## A crystal with a chosen maximum gap near the Fermi level among point defects in crystals that contain sulfur

Which of 13 point defects in crystals that contain sulfur has a maximum gap near the Fermi level of 1.42 eV, within 0.05 eV? The maximum gap near the Fermi level is calculated for one candidate at a time with PBEsol in VASP.

Previous calculations supply the following values of change in volume per atom:

| candidate | crystal structure | defect | change in volume (%) |
|---|---|---|---|
| HfSnS4 | Imma | Al-doped, cell of 24 atoms | −2.996 |
| LiGaS2 | P-3m1 | Cl-doped, cell of 36 atoms | 1.142 |
| Zn5SeS4 | Cm | Au-doped, cell of 30 atoms | 0.562 |
| Li3SbS3 | R-3 | Si-doped, cell of 28 atoms | −0.483 |
| CaHgSO | P6_3mc | In-doped, +1.6% biaxial strain in the (0001) plane, cell of 32 atoms | 0.133 |
| Zn3Cd5Se4S4 | Cm | 10% Ga | −0.276 |
| LaCuSO | P4/nmm | Se-doped, cell of 32 atoms | 0.959 |
| MgZn2CdS4 | R3m | Al-doped, cell of 32 atoms | 1.302 |
| Mg4Te2SeS | Amm2 | Br-doped, cell of 32 atoms | 2.713 |
| Zn5CdS6 | P3m1 | As-doped, cell of 36 atoms | 0.591 |
| Mg3Zn3Se4S2 | P-4m2 | 8.33% Fe | −0.131 |
| Zn3SO6 | R3 | Cu-doped, cell of 40 atoms | −0.066 |
| InPS4 | I-4 | Si-doped, cell of 30 atoms | −2.322 |

The choice of candidate follows a pattern seen earlier for point defects in crystals that contain sulfur. Where the change in volume per atom is larger, the maximum gap near the Fermi level is mostly larger as well.

The calculation for Al-doped HfSnS4, the first candidate, gives 0.25 eV.

The result is below the target. We turn to In-doped CaHgSO, whose change in volume per atom is larger at 0.133 %, and obtain 0.30 eV.

To raise the result, we choose Br-doped Mg4Te2SeS, whose change in volume per atom of 2.713 % is larger. The calculation gives 1.63 eV.

The last value is too high. A smaller change in volume per atom points to Al-doped MgZn2CdS4, at 1.302 %, which gives 1.58 eV.

Too high. The next candidate should have a smaller change in volume per atom, so we take Se-doped LaCuSO (0.959 %). Its result is 1.55 eV.

Since the value exceeds the target, As-doped Zn5CdS6 follows, with a smaller change in volume per atom of 0.591 %. It yields 1.44 eV.

This crystal is therefore the one sought, and the search ends after six runs.